Worked exercise: finding the biaxial strain in its plane that gives Ge2NCl (single layer) a chosen band gap

We want the biaxial strain in its plane at which Ge2NCl (single layer) has a band gap of 0.763 eV. A deviation of up to 0.008 eV is acceptable. The calculations use PBE in ABINIT 10.8.3. Runs are possible only at the settings -1, 0, +1 and +2 %.

Start with a run at 0 %. This gives 0.654 eV. The result is below the target. To learn which way the value moves, we run at +1 %. This gives 0.699 eV. A linear estimate from the last two runs gives about +2.4 %. The nearest setting we can use is +2 %. There the value is 0.764 eV. This is within the tolerance. The search ends here.